The aim was to find, among 13 crystals that contain tin, a crystal whose minimum direct gap is 5.53 eV to within 0.10 eV. Each candidate was calculated separately using HSE06@PBE in GPAW. Before these calculations, the structures were relaxed with a different method, LDA. Each candidate's mean atomic mass, which was available beforehand, is given below.

```
candidate         mean atomic mass (u)
Ge5SnN8 (I-4)                    42.42
In2Cd3SnO8 (Cm)                  58.11
Cs2SnCl6 (Fm-3m)                 66.36
SnAs2O7 (P2_1/c)                 38.05
Si3SnO8 (C2)                     27.58
Sn4SeS7 (R3m)                    64.85
SnO2 (P6_222)                    50.24
Rb2SnCl6 (Fm-3m)                 55.82
HfSnO4 (Cmmm)                    60.20
Si3SnO8 (P3m1)                   27.58
SnO2 (P4_2/mnm)                  50.24
SrSnS2 (P2_1/c)                  67.61
Si3SnO8 (R3m)                    27.58
```

Among crystals that contain tin, a higher mean atomic mass has generally gone together with a smaller minimum direct gap in earlier results. The selection here is guided accordingly.

For the first candidate, HfSnO4, the minimum direct gap comes out as 4.37 eV.

The value is too low. Moving to a lower mean atomic mass, the next candidate was SnO2 (P6_222), with 50.24 u, and it gave 3.91 eV.

For SnO2 (P6_222), the outcome departed from the target instead of approaching it, indicating that the mean atomic mass is only a rough guide. Since the result is below the target, I chose a crystal with a lower mean atomic mass, namely Si3SnO8 (C2) (27.58 u), which gave 5.50 eV.

With this result, the crystal sought has been found, after three runs.